# Searching among crystals that contain lead for a given formation energy

Among 9 crystals that contain lead, one with a formation energy of -1.163 eV/atom, within 0.060 eV/atom, is sought. Candidates are calculated one at a time with PET-OMat-S+D3(BJ) in UPET.

For each candidate, the mean nearest-neighbour distance is known from earlier calculations:

```
candidate   structure  mean nearest-neighbour distance (Å)
Cs2GePbCl6      Fm-3m                               2.9001
CdPbTe2           R3m                               2.8898
K4PbSeC           R3m                               2.8818
SiPbAs2           R3m                               2.4589
Cs2GePbBr6      Fm-3m                               3.0416
ZnPbTe2         P-6m2                               2.7911
MgPbN2           R-3m                               2.3003
Cs2GePbI6       Fm-3m                               3.2424
ZnPbTeSe         Pmm2                               2.7056
```

In earlier results for crystals that contain lead, mean nearest-neighbour distance and formation energy mostly move in opposite directions, a larger mean nearest-neighbour distance coming with lower values of formation energy. The next candidate is chosen accordingly.

The first candidate is MgPbN2, with a formation energy of 0.057 eV/atom. The value is too high, so ZnPbTe2 is tried next for its larger mean nearest-neighbour distance of 2.7911 Å. It gives -0.114 eV/atom. This is more than the target, which points toward a larger mean nearest-neighbour distance. Cs2GePbI6, with 3.2424 Å, gives -1.193 eV/atom. Being close enough to -1.163 eV/atom, this crystal ends the search.